The ionisation energy of films with (001) faces: selecting a candidate with a desired value

To find a crystal with an ionisation energy of 5.05 eV, within 0.10 eV, among 11 films with (001) faces, the candidates are calculated successively with PBEsol in VASP 6.6.1.

Previous calculations supply the following values of the mean nearest-neighbour distance for the candidates.

<table>
<tr><th>candidate</th><th>crystal structure</th><th>film</th><th>mean nearest-neighbour distance (Å)</th></tr>
<tr><td>LuNbO4(001)</td><td>P2/c</td><td>10.4 Å</td><td>1.9348</td></tr>
<tr><td>ZnSb2O6(001)</td><td>P4_2/mnm</td><td>4.7 Å</td><td>1.8993</td></tr>
<tr><td>RuTe2(001)</td><td>Pa-3</td><td>6.4 Å</td><td>2.5573</td></tr>
<tr><td>Al4SiO8(001)</td><td>C2/m</td><td>22.1 Å</td><td>1.7688</td></tr>
<tr><td>MgSiO3(001)</td><td>C2/m</td><td>5.5 Å</td><td>1.6910</td></tr>
<tr><td>Ir2SbAsS2(001)</td><td>P2_1</td><td>17.7 Å</td><td>2.3761</td></tr>
<tr><td>OsSe2(001)</td><td>Pa-3</td><td>11.9 Å</td><td>2.4136</td></tr>
<tr><td>Sr3Mn2O5(001)</td><td>–</td><td>13 Å, Mn at the surface</td><td>2.2676</td></tr>
<tr><td>MgHf2O5(001)</td><td>Cmcm</td><td>5.2 Å</td><td>1.9227</td></tr>
<tr><td>RuSe2(001)</td><td>Pa-3</td><td>5.9 Å</td><td>2.3867</td></tr>
<tr><td>MgTa2O6(001)</td><td>P4_2/mnm</td><td>13.8 Å</td><td>1.9276</td></tr>
</table>

Previous results for films with (001) faces indicate that the ionisation energy is mostly lower where the mean nearest-neighbour distance is larger. This relation informs the selection.

The first calculation, for RuSe2(001), gives an ionisation energy of 4.88 eV. Being too low, this value points to a crystal with a smaller mean nearest-neighbour distance. Ir2SbAsS2(001), with 2.3761 Å, is calculated next and gives 5.00 eV. The result matches the target of 5.05 eV, so this crystal is the one sought.